Target: a minimum direct gap of 6.1 eV, within 0.2 eV. Candidates: 12 crystals of space group R-3c. Method: LDA in FLEUR, one candidate per run. The geometries used here were relaxed with PBEsol in an earlier step.

The table lists the known mean atomic mass of each candidate.

```
candidate,mean atomic mass (u)
Ga2S3,47.13
LaInO3,60.35
Lu2O3,79.59
InF3,42.95
Y2O3,45.16
GaF3,31.68
Sc2O3,27.58
LiNbO3,29.57
Al2O3,20.39
Ga2O3,37.49
ScF3,25.49
Cs6I4O,120.10
```

For crystals of space group R-3c, earlier results show mean atomic mass and minimum direct gap mostly moving in opposite directions. A higher mean atomic mass therefore points to a smaller minimum direct gap.

Candidate one is Cs6I4O, at 2.0 eV.

A lower mean atomic mass should raise the result, so Ga2S3 (47.13 u) follows and gives 0.6 eV.

Contrary to the rule, the result for Ga2S3 is further from the target. Other factors besides the mean atomic mass play a part, and the search proceeds. A lower mean atomic mass should raise the result, so Al2O3 (20.39 u) follows and gives 6.1 eV.

This crystal fits the target, and no further candidates are needed.